At which biaxial strain in the (001) plane the maximum zone-centre phonon frequency without LO shift of GaAs (zinc blende) comes to 360.80 cm⁻¹, within 1.00 cm⁻¹, is settled here by calculations with Tersoff in LAMMPS 22 Jul 2025. Within this work, runs are possible at -1.5, 0, +1.5 and +3 % and at no other settings.

With 0 % as the first setting, the result is 349.30 cm⁻¹.

This is too low, and a single run does not show which way to go, so a second run is made at +1.5 %. It gives 342.48 cm⁻¹.

According to a linear estimate from the last two runs, the target lies near −2.5 %. The closest available setting, −1.5 %, gives 360.57 cm⁻¹.

Since this result is close enough to the target of 360.80 cm⁻¹, the search ends.